We search for the pressure that brings the band gap of MgPbTeSe (P3m1) to 1.356 eV. The tolerance is 0.020 eV. All runs use HSE06 in VASP 6.6.1. Structure relaxation was done separately, with PBEsol. Runs are possible only at 0, 1.5, 3 and 4.5 GPa.

We start at 0 GPa. The result is 1.478 eV. The first run at an extreme setting gave a value that was too high. This leaves settings on one side only. We therefore try 1.5 GPa. The result is 1.345 eV. The tolerance is met, so the search ends. It took two runs in total. Exactly 1.356 eV would fall at about 1.38 GPa, interpolated between the runs.